The question is at which strain along [100] under uniaxial stress the mean nearest-neighbour distance of Al2GaB2As5 (Imm2) reaches 2.267 Å, within 0.001 Å. Calculations with PBEsol in the unnamed plane-wave code provide the answer. Calculations are available only at -3, -2, -1 and 0 %, so the search is confined to these settings.

At 0 %, the initial run yields 2.281 Å. It is known that stretching a crystal usually moves its atoms apart. As the result so far was too high, the search continued with -1 %, yielding 2.274 Å.

According to a linear estimate from the last two runs, the target lies near -2.0 %. At -2 %, the nearest setting available, the calculation yields 2.267 Å. This lies within the tolerance, and the search ended there.